Among 16 crystals that contain selenium, one with a formation energy of −0.6262 eV/atom ± 0.0300 eV/atom is to be found. LDA calculations in GPAW are made for one candidate at a time.

For each candidate, the mean atomic mass is known beforehand. These values are listed here.

```
candidate,mean atomic mass (u)
TlSe (I4/mcm),141.7
NaBiSe2 (I4_1/amd),97.5
ScInSe2 (I4/mcm),79.4
NaAuSe (P6_3/mmc),99.6
ZrPtSe4 (P-3m1),100.4
Al2CdSe4 (I-4),68.9
Hg4TeSe3 (Cm),145.9
LiSbSe2 (Cm),71.7
MoTeSe (P3m1),100.8
MgZnSe2 (P6_3mc),61.9
Zn2HgTe2Se (I-4m2),110.9
Zn2InAgSe4 (Pm),83.7
NaAsSe2 (R3m),64.0
GaSe (P6_3mc),74.3
Mg4Te2SeS (Pm),57.9
Cu2TeSe (P3m1),83.4
```

Earlier results for crystals that contain selenium show that those with a higher mean atomic mass mostly have a higher formation energy. This was used to guide the choice of candidates. A first calculation for MgZnSe2 yields −0.9331 eV/atom. Since the value is too low, a higher mean atomic mass is looked for. Cu2TeSe (83.4 u) is chosen and gives −0.0444 eV/atom. Fitting a straight line to the last two results gives a mean atomic mass of about 69.3 u. So Al2CdSe4 is next, at 68.9 u. Its result is −0.7798 eV/atom. Following a straight line through the last two results, a mean atomic mass of about 71.9 u should fit. LiSbSe2, with 71.7 u, is the nearest remaining and gives −0.6376 eV/atom. This crystal matches the target of −0.6262 eV/atom within the tolerance and is taken as the result of the search.